Which of 12 crystals of space group Imm2 has a longitudinal speed of sound of 4.27 km/s, within 0.07 km/s? The longitudinal speed of sound is calculated with PBEsol in VASP 6.6.1, one candidate at a time. The following table gives the volume per atom for every candidate, taken from earlier calculations.

```
candidate,volume per atom (Å³)
GaInBP3,18.45
GaIn4P5,24.25
FeCoPt,12.43
As3N5,11.36
Al4BSb5,26.80
Al3SbAs2,24.90
AlCuAg,14.13
Ga2InSbAs2,26.31
Al2InSb3,30.95
CdHg4Se5,28.87
In3SbAs2,30.26
Ga3SbAs2,24.52
```

For crystals of space group Imm2, earlier work suggests a general tendency: where the volume per atom is larger, the longitudinal speed of sound is mostly lower. The search makes use of this.

Beginning with AlCuAg, the longitudinal speed of sound is found to be 4.80 km/s.

With the value above the target, GaInBP3 is chosen for its larger volume per atom of 18.45 Å³. Its result is 6.17 km/s.

The outcome for GaInBP3 runs against the rule of thumb and takes the value away from the target. Other factors besides the volume per atom must play a part, and the search continues. Since the value is too high, the next candidate should have a larger volume per atom. Al2InSb3, with 30.95 Å³, gives 4.21 km/s.

This is the crystal the search was meant to find, and it took three runs to reach it.